# Finding a crystal with a set formation energy among crystals that contain tellurium

The search covers 10 crystals that contain tellurium. Target: a formation energy of -0.3632 eV/atom, within 0.0300 eV/atom. Each candidate is calculated in turn, with PET-OMAD-S+D3(BJ) in UPET 0.3.1. The mean atomic mass of all candidates is already at hand:

```
candidate           mean atomic mass (u)
Mg5Te2Se2S (Imm2)                   56.7
MgZn5Te6 (Pmm2)                     93.1
Al4TeSeS2 (P3m1)                    47.3
Zn4PbTe5 (R3m)                     110.7
GaAg2BTeSe3 (P1)                    82.6
CdCu2SiTe4 (I-42m)                  97.2
Bi2TeSeS (R3m)                     131.3
Be2TeS (P-4m2)                      44.4
Mg3Te2S (P3m1)                      60.0
Zn5Te3Se2 (I-4m2)                   86.8
```

The choice is guided by earlier results for crystals that contain tellurium. There, a higher mean atomic mass usually means a higher formation energy.

1. First up: Zn5Te3Se2, with a calculated formation energy of -0.4103 eV/atom.
2. This undershoots. The search turns to MgZn5Te6, whose mean atomic mass is higher at 93.1 u. The result is -0.3796 eV/atom.

This crystal fits the requirement. No further candidates are needed.